Using SIESTA with AM05, the volume per atom is calculated for one of 10 crystals of space group P4/mmm after another, until one comes within 0.7 Å³ of 27.2 Å³.

To guide the choice, the mean atomic mass is known for all candidates:

| candidate | mean atomic mass (u) |
|---|---|
| Y2PS | 60 |
| AgRu | 104 |
| La6InHgC2 | 117 |
| Nb2CN | 53 |
| Ca2TiSnO6 | 34 |
| Cs2PdCl4 | 73 |
| GaNi5P | 56 |
| Al4Ni3Ag | 49 |
| Al2SnPbO6 | 48 |
| CaTl2Sn | 142 |

The choice here is guided by earlier results for crystals of space group P4/mmm, where a higher mean atomic mass has mostly come with a larger volume per atom.

The first crystal calculated is Al4Ni3Ag. Its volume per atom is 12.8 Å³. That is below the target. Next comes AgRu, with a higher mean atomic mass of 104 u, and it gives 15.0 Å³. The value falls short, so the search turns to CaTl2Sn, whose mean atomic mass is higher at 142 u. Its result is 27.3 Å³. This is the crystal that was being looked for, so the search ends here.